We asked at which thickness of a film with (10-10) faces the mean nearest-neighbour distance of Pb3Te2S (P-3m1) reaches 2.9491 Å, to within 0.0040 Å, and answered this with PBE calculations in Quantum ESPRESSO 7.5. The setting can take only the values 3.9, 7.8, 11.7 and 15.6 Å, and no other values were available for the calculations.

The search begins at 11.7 Å, with a result of 2.9999 Å.

This lies above the target. To learn in which direction the value changes, a second run was made at 7.8 Å, giving 2.9491 Å.

This value is close enough to the target of 2.9491 Å, and no further runs are needed.